Finding the biaxial strain in the (100) plane at which PdPtSi2 (Pmn2_1) reaches a target mean nearest-neighbour distance

We look for the biaxial strain in the (100) plane that brings the mean nearest-neighbour distance of PdPtSi2 (Pmn2_1) to 2.447 Å (tolerance 0.001 Å), using MACE-MPA-0 in MACE. Runs are possible only at 0, +0.8, +1.6 and +2.4 %.

Starting at 0 %, the calculation returns 2.442 Å.

The value so far is too low. Since stretching a crystal usually moves its atoms apart, the next run uses +0.8 %. It gives 2.447 Å. With 2.447 Å at +0.8 %, the search ends after two runs.